Picking one of the crystals of space group I4/mmm by its Debye temperature

We want to find, among 8 crystals of space group I4/mmm, one whose Debye temperature is 454 K to within 8 K. Each candidate is calculated in turn with SevenNet-0 in SevenNet 0.13.0.

Earlier calculations already give the volume per atom of each candidate, as listed in the table below.

| candidate | volume per atom (Å³) |
|---|---|
| CoNi8 | 10.834 |
| Ba4TiTa2FeO12 | 14.086 |
| Co2NiPt | 12.186 |
| NbW2 | 16.808 |
| ThRu2Ge2 | 18.556 |
| Mg2Ag | 19.844 |
| Sr2Ti2P2OF2 | 16.486 |
| Hf2Nb2C3 | 13.501 |

Among crystals of space group I4/mmm, a larger volume per atom has mostly gone together with a lower Debye temperature in earlier results. We use this to choose the next candidate.

A first calculation for ThRu2Ge2 gives a Debye temperature of 221 K. Below target. The next choice is CoNi8, with a smaller volume per atom of 10.834 Å³. Its result is 453 K. Since the result agrees with the target value, 454 K, within the tolerance, this is the crystal we wanted.